## Matching a prescribed volume per atom within crystals of space group P2/m that contain tungsten

Which of 15 crystals of space group P2/m that contain tungsten has a volume per atom of 17.173 Å³, to within 0.300 Å³? The volume per atom is obtained candidate by candidate from PET-OMat-S calculations in UPET.

The following table gives the known mean atomic mass of every candidate.

| candidate | mean atomic mass (u) |
|---|---|
| AlWMo2 | 100.7 |
| TaVW2 | 149.9 |
| W3MoSi8 | 72.7 |
| Cr2WMoN4 | 55.0 |
| Ti3W | 81.9 |
| TiNi2WSi4 | 57.7 |
| Hf3WO8 | 70.6 |
| Ti2TaNbW4 | 138.1 |
| VCrW2N4 | 65.8 |
| Al3WN4 | 40.1 |
| TaW | 182.4 |
| TaW7 | 183.5 |
| W3Mo | 161.9 |
| Ta3Ru5W2 | 141.6 |
| VWCN | 65.2 |

Among crystals of space group P2/m that contain tungsten, a higher mean atomic mass has in earlier results mostly gone together with a larger volume per atom, and the selection follows this relation.

Hf3WO8 is taken first and gives 12.636 Å³.

A result below the target calls for a crystal with a higher mean atomic mass. The next candidate, TaVW2 (149.9 u), gives 15.985 Å³.

The last two results, taken on a straight line, point to a mean atomic mass of about 178.0 u. The closest remaining crystal, TaW with 182.4 u, gives 17.093 Å³.

With its result inside the tolerance, this crystal is the one sought, and no further candidates are examined.